## Search over biaxial strain in the (0001) plane for a target strain normal to the plane in Mo4Se5S3 (P3m1)

This section describes a search for the biaxial strain in the (0001) plane that brings the strain normal to the plane of Mo4Se5S3 (P3m1) to −0.61 %, within a tolerance of 0.06 %. All runs used PBE+D3(BJ) in VASP 6.6.1. Runs could be performed only at -1.6, -0.8, +0.8 and +1.6 %.

A first run at −0.8 % gives 0.30 %.

At this point the value is too high. It is known that a crystal that is stretched in a plane usually gets thinner across it. Following this, we chose +1.6 %, which gives −0.61 %. The run at +1.6 % gives −0.61 %, which is close enough to −0.61 %. This took two runs in all.